A target elastic constant C11 among crystals with the half-Heusler structure

Among 8 crystals with the half-Heusler structure, the task is to identify a crystal whose elastic constant C11 equals 97.29 GPa within 7.00 GPa. Each candidate in turn is calculated with PBEsol in the unnamed code.

The formation energy of each candidate, known from earlier calculations, is listed in the table below.

| candidate | formation energy (eV/atom) |
|---|---|
| ScNiSb | -0.951 |
| MgCuBi | -0.132 |
| InNiSb | -0.180 |
| TiNiGe | -0.749 |
| InAuSn | -0.209 |
| HfNiGe | -0.792 |
| ZrNiGe | -0.847 |
| PtRhSi | -0.827 |

The choice was guided by a trend seen in earlier results for crystals with the half-Heusler structure, namely that a higher formation energy mostly comes with a lower elastic constant C11. The search begins with InNiSb, for which the calculation gives 157.54 GPa. The value exceeds the target, and the search therefore moves to a higher formation energy. For MgCuBi, with a formation energy of -0.132 eV/atom, the result is 101.29 GPa. This value meets the target within the tolerance, so this crystal is the one being looked for.